The aim is to find the biaxial strain in the (111) plane at which the volume per atom of SrTe (rock salt) reaches 38.304 Å³, within 0.100 Å³. Calculations with PET-OMat-S in UPET are used to answer this. Runs can be performed at 0, +1.2, +2.4 and +3.6 %, and at no settings in between.

At +2.4 %, the first calculation gives a value of 39.031 Å³. At this point the result is too high. It is known that stretching a crystal usually gives it more volume. This points the search toward +1.2 %, where the value is 38.532 Å³. The last step brought the value closer but not far enough, so 0 % is tried next, with a result of 38.035 Å³. Both neighbouring settings, 0 % and +1.2 %, miss the tolerance, although the target of 38.304 Å³ lies between their results. The search therefore reports +1.2 % as the closest, with 38.532 Å³. Interpolating linearly between the two results gives an estimate of about +0.6 %.